Among 11 crystals of space group Pm-3m, a crystal with an elastic constant C44 of 25 GPa (tolerance 6 GPa) is sought. Candidates are calculated one after the other with PET-OMat-S using UPET 0.3.1.

The volume per atom of each candidate is known from earlier calculations and is listed in the following table.

```
candidate  volume per atom (Å³)
CdIr3N                     14.3
Ni3NCl3                    13.8
Ca3AsBr3                   30.3
ZnMo3N                     13.7
SiBi7                      33.3
Co3RuSi8                   13.6
Ti4CN3                      9.7
Ni3HgC                     11.6
K3TeF                      30.3
GaCd3C                     20.4
Ti4C3N                     10.0
```

In earlier results for crystals of space group Pm-3m, the volume per atom and the elastic constant C44 mostly change in opposite directions: a larger volume per atom is accompanied by a lower elastic constant C44. The choice of candidates follows this trend.

The search is begun with ZnMo3N, for which 77 GPa is obtained.

As the value lies above the target, CdIr3N is selected, having a larger volume per atom of 14.3 Å³. It gives 62 GPa.

The value exceeds the target. Next, GaCd3C is chosen for its larger volume per atom (20.4 Å³), and 10 GPa is obtained.

On the basis of the results obtained and the rule by which the search was guided, the wanted crystal is expected to have a volume per atom between 14.3 Å³ and 20.4 Å³. No untried candidate falls within this range, and the search is therefore closed without a match. The closest result, 10 GPa, was obtained for GaCd3C.